I searched for the biaxial strain in the (100) plane that gave Co2Ni2Si3Ge (Pm) a mean nearest-neighbour distance of 2.2635 Å within 0.0006 Å, calculating each setting with PBEsol in VASP. Only the settings -4.5, -3, -1.5 and 0 % were available for runs, so I could not check anything in between.

The first run, at 0 %, gave 2.2699 Å. With the result too high, I used the fact that stretching a crystal usually moves its atoms apart to pick the side of the next step. -1.5 % gave 2.2647 Å. The result had moved toward the target without reaching it, so I pushed on to -3 % and got 2.2619 Å. Neither -3 % nor -1.5 % gave a result within the tolerance, although these two neighbouring settings straddled 2.2635 Å. Interpolating linearly between them gave about -2.1 %. Of the two, -1.5 % came closest with 2.2647 Å.